We look for the biaxial strain in the (100) plane that brings the density of HfTi3N4 (C2/m) to 7.813 g/cm³ within 0.020 g/cm³, calculating with PBE in Quantum ESPRESSO. We can perform runs at -3, -2, -1 and 0 %, but at no other settings.

We begin at 0 %, which yields 7.702 g/cm³.

The present result is too low, and stretching a crystal usually lowers its density. This points to -1 % as the next setting. There the value comes out at 7.801 g/cm³.

This value satisfies the tolerance, so the protocol stops at this point.